## Which of the crystals that contain calcium has the wanted band gap?

The task: find, among 9 crystals that contain calcium, a crystal whose band gap is 3.98 eV, within 0.20 eV. Each candidate gets its own PBEsol calculation in Quantum ESPRESSO 7.5.

From earlier calculations, each candidate has the following formation energy:

| candidate | formation energy (eV/atom) |
|---|---|
| CaLiGeHO4 (P2_1) | −2.14 |
| BaCaPb2O6 (P4/mmm) | −1.65 |
| Sr6CaLa7 (Pm) | 0.12 |
| CaPtO3 (Cmcm) | −1.69 |
| Ca12As3PN4 (Pm) | −1.17 |
| SrCaHf2O6 (I-42m) | −3.46 |
| Ca3Ru2O7 (I4/mmm) | −2.02 |
| Ca2Ge (antifluorite) | −0.62 |
| CaMg2BiAs (P3m1) | −0.72 |

Among crystals that contain calcium, a higher formation energy mostly goes with a smaller band gap, according to earlier results. This guides our next pick.

1. Our first choice, BaCaPb2O6, yields 0.00 eV.
2. Since the value lies below the target, we move to a lower formation energy and take SrCaHf2O6, at −3.46 eV/atom. It yields 4.30 eV.
3. That is too high, so we turn to a crystal with a higher formation energy: CaLiGeHO4, with −2.14 eV/atom. It gives 3.93 eV.

This is the crystal we are looking for, so the search stops here.